The mean nearest-neighbour distance of BaYMn2O5 (P4/mmm) depends on the strain along [001] under uniaxial stress. Which strain along [001] under uniaxial stress gives 2.0992 Å, within 0.0006 Å? PBEsol calculations in VASP are used to find out. Runs are available only at -2.4, -1.2, 0, +1.2 and +2.4 %.

Starting at +2.4 % gives 2.1021 Å. The value so far is too high. Since stretching a crystal usually moves its atoms apart, the next setting is +1.2 %. It gives 2.1009 Å. The last two runs, joined by a straight line, point to about -0.5 %. The closest available setting is 0 %, which gives 2.0990 Å. This meets the target of 2.0992 Å. No further runs.